# Searching films that contain copper for a target surface energy

The task is to find, among 11 films that contain copper, a crystal whose surface energy is 1.123 J/m² within 0.030 J/m². Calculations with EAM in LAMMPS treat one candidate after another. The candidates and their mean nearest-neighbour distances, as found in earlier calculations, are these:

| candidate | crystal structure | film | mean nearest-neighbour distance (Å) |
|---|---|---|---|
| CuAu2Pt3(100) | C2/m | 17.0 Å | 2.665 |
| TiNiCu(110) | I4mm | 4.4 Å | 2.520 |
| AlNiCu2(11-20) | P3m1 | 8.0 Å | 2.517 |
| AlCu3(111) | Cu3Au type | 6.4 Å | 2.549 |
| Al2Cu(001) | Immm | 16.6 Å | 2.610 |
| CoCuPt(11-20) | P3m1 | 4.0 Å | 2.505 |
| CoCu3(110) | Pmmm | 6.1 Å | 2.504 |
| Co2Cu(001) | P2/m | 6.2 Å | 2.484 |
| Cu9Au2Pt(0001) | P-3m1 | 12.8 Å | 2.582 |
| Al3Cu4(100) | C2/m | 4.2 Å | 2.539 |
| CoCu(11-20) | R-3m | 3.7 Å | 2.467 |

The choice of candidate follows a pattern seen earlier for films that contain copper. Where the mean nearest-neighbour distance is larger, the surface energy is mostly lower.

Starting with Co2Cu(001), we obtain a surface energy of 1.691 J/m². To lower the result, we choose Cu9Au2Pt(0001), whose mean nearest-neighbour distance of 2.582 Å is larger. The calculation gives 1.327 J/m². This is too high, so a crystal with a larger mean nearest-neighbour distance is next: Al2Cu(001), with 2.610 Å. It gives 1.115 J/m². The search stops here, since this crystal meets the requirement. It took three runs.